Finding the biaxial strain in the (001) plane that gives SrS (rock salt) a target band gap

We want to find the biaxial strain in the (001) plane that brings the band gap of SrS (rock salt) to 2.213 eV, give or take 0.005 eV, using PBEsol in Quantum ESPRESSO. Runs can be done at -1.5, -0.75, 0, +0.75 and +1.5 %, but not at any setting in between or beyond.

The search begins at 0 %, with a result of 2.295 eV. The value is above the target, but one run alone cannot tell us which way to move. A second run at −1.5 % gives 2.214 eV. That is close enough to the target of 2.213 eV, so the search ends after two runs.